We have 17 crystals of three elements and want one whose Fermi velocity is 2.379 ×10⁵ m/s, give or take 0.200 ×10⁵ m/s. The Fermi velocity is calculated with ABINIT at the LDA level, one crystal at a time.

Earlier calculations provide the following values of the mean nearest-neighbour distance for the candidates.

```
candidate,mean nearest-neighbour distance (Å)
Zr2CN (R-3m),2.2922
InIrAs (half-Heusler),2.6458
ZrGaNi2 (Heusler),2.5865
LiIn2Pt (Heusler),2.7902
MgAgBi (half-Heusler),2.8417
NbVN2 (P-6m2),2.0947
LiPd2Si (Heusler),2.5197
HfTaN2 (P-3m1),2.2134
TaNbMo2 (Heusler),2.7473
GeSnPb2 (P-4m2),2.7684
TiWN2 (P-6m2),2.1246
TaNbMo2 (P4/mmm),2.7468
TaNbC2 (R-3m),2.2027
ZrTaN2 (P-3m1),2.2147
Zr2CO (R-3m),2.2711
InNiBi (half-Heusler),2.7176
CuPtSb2 (P-3m1),2.6490
```

For crystals of three elements, earlier results suggest that the Fermi velocity is mostly higher where the mean nearest-neighbour distance is larger. This is our guide in choosing the next candidate. Our first calculation is for InIrAs, and it gives 6.270 ×10⁵ m/s. Too high. Following the rule of thumb, we move to a smaller mean nearest-neighbour distance and try TaNbC2 (2.2027 Å), which gives 7.497 ×10⁵ m/s. Against the rule of thumb, TaNbC2 takes us further from the target. This shows that mean nearest-neighbour distance is not the only thing that matters, but we continue. We are above the target, so we go to NbVN2, whose mean nearest-neighbour distance is smaller at 2.0947 Å. This gives 2.526 ×10⁵ m/s. This is within the tolerance, so this crystal is the one we were looking for.